Which of 15 crystals of space group P-6m2 has a product of resistivity and mean free path of 9.9 ×10⁻¹⁶ Ω m² (tolerance 0.3 ×10⁻¹⁶ Ω m²)? Candidates are evaluated sequentially with PBE in VASP. Previously calculated Fermi velocities for all candidates are as follows.

| candidate | mean Fermi velocity (×10⁵ m/s) |
|---|---|
| TiAl2Ag | 3.698 |
| ZrWGe2 | 3.637 |
| InCu2Sb | 9.726 |
| InCo2Sb | 4.081 |
| VWC2 | 4.602 |
| Co2NiRu | 2.547 |
| CoNi2Cu | 2.771 |
| InAu2Sb | 9.379 |
| Co3Ru | 2.805 |
| Co3Rh | 3.178 |
| TiCo2Ag | 3.148 |
| ZrWSi2 | 3.954 |
| ZrTiN2 | 4.084 |
| In3Ag | 9.883 |
| Fe2CoPd | 2.275 |

Earlier results for crystals of space group P-6m2 show that a higher Fermi velocity mostly accompanies a larger product of resistivity and mean free path. This trend guides the choice of candidates.

The search starts with Fe2CoPd: 7.5 ×10⁻¹⁶ Ω m². The result is too low. Next is a crystal with a higher Fermi velocity: ZrTiN2, with 4.084 ×10⁵ m/s. It gives 14.4 ×10⁻¹⁶ Ω m². A linear estimate in Fermi velocity gives about 2.904 ×10⁵ m/s. The best match left is Co3Ru (2.805 ×10⁵ m/s), with 6.4 ×10⁻¹⁶ Ω m². Assuming a straight line through the last two results, the target lies at a Fermi velocity of about 3.365 ×10⁵ m/s. Co3Rh (3.178 ×10⁵ m/s) is closest and yields 6.7 ×10⁻¹⁶ Ω m². The value falls short of the target. InCo2Sb, whose Fermi velocity is higher at 4.081 ×10⁵ m/s, is calculated next. It gives 9.7 ×10⁻¹⁶ Ω m². This crystal is therefore identified as the one sought, and no further candidates are examined.